We search for the pressure at which the minimum direct gap of Hf3TiS8 (I-42m) reaches 0.592 eV within 0.004 eV, computing each run with PBEsol in VASP. Runs are possible only at 0, 3, 6 and 9 GPa, and the search therefore stays within this set.

At 0 GPa, the first calculation yields 0.623 eV.

With the first setting at the edge of the range and its value too high, the search has only one direction to go. It proceeds to 3 GPa, which gives 0.590 eV. The value falls within the tolerance. We stop the search.